The aim is to find the biaxial strain in the (100) plane at which the band gap of W4SeS7 (Cm) reaches 1.138 eV, to within 0.006 eV. The band gap is calculated with r2SCAN+D3(BJ) in VASP 6.6.1. Calculations are available only at the following settings: -3, -2, -1 and 0 %.

The first setting tried is 0 %, and the value there is 1.108 eV. The search proceeds to -2 % and obtains 1.180 eV. This follows from the first run, made at the edge of the range, having returned too low a value, which left only one side to explore. A straight line through the last two runs reaches the target at about -0.8 %. The nearest available setting is -1 %, which gives 1.142 eV. This value is acceptable, being within the tolerance, and the search concludes with three runs in all.

The following table gives each of these runs in turn, in the order in which they were carried out.

| strain (%) | band gap (eV) |
|---|---|
| 0 | 1.108 |
| -2 | 1.180 |
| -1 | 1.142 |